Here the aim was a band gap of 0.703 eV, within 0.100 eV, among 9 crystals with the zinc-blende structure. Each candidate was calculated in turn at the r2SCAN+rVV10 level in VASP.

For each candidate, the table below lists the formation energy from earlier calculations.

```
candidate  formation energy (eV/atom)
CdS                           −0.8105
BeS                           −1.2814
PbTe                          −0.1896
SiSn                           0.1599
TaN                           −0.8887
GePb                           0.2569
BN                            −1.4270
ZnSe                          −0.8243
GeS                            0.1285
```

The choice of the next candidate was based on earlier results for crystals with the zinc-blende structure, in which a higher formation energy mostly accompanies a smaller band gap.

With BeS as the first candidate, the band gap is 3.534 eV. Next, PbTe was chosen for its higher formation energy of −0.1896 eV/atom, since the previous value was too high. It yields 0.640 eV. With this result within the tolerance, the crystal meets the target of 0.703 eV, and no further candidates were examined.